The question was which of 12 crystals of space group P-3m1 has a band gap of 0.87 eV, within 0.10 eV. The band gap had to be calculated with LDA in the unnamed plane-wave code for one candidate at a time.

Below is the mean atomic mass of every candidate, which did not need to be calculated:

| candidate | mean atomic mass (u) |
|---|---|
| Al3Cu2 | 41.61 |
| La2O3 | 65.16 |
| NiO2 | 30.23 |
| MoS2 | 53.36 |
| CaZn2Sb2 | 82.87 |
| BiSe | 143.98 |
| MoSeS | 68.99 |
| MoTe2 | 117.05 |
| Al2O3 | 20.39 |
| Rb2PdC2 | 60.28 |
| MgAl2C2 | 20.46 |
| WS2 | 82.65 |

To choose the next candidate, I relied on earlier results for crystals of space group P-3m1: those with a higher mean atomic mass mostly show a smaller band gap.

The first candidate was Al3Cu2, for which the band gap came out as 0.00 eV. The result being too low, the next candidate was Al2O3, which has a lower mean atomic mass (20.39 u). It gave 2.50 eV. From a linear estimate through the last two results, a mean atomic mass of about 34.23 u would be needed. The nearest candidate left was NiO2, at 30.23 u, giving 0.77 eV. This crystal is therefore the one sought, found after three runs.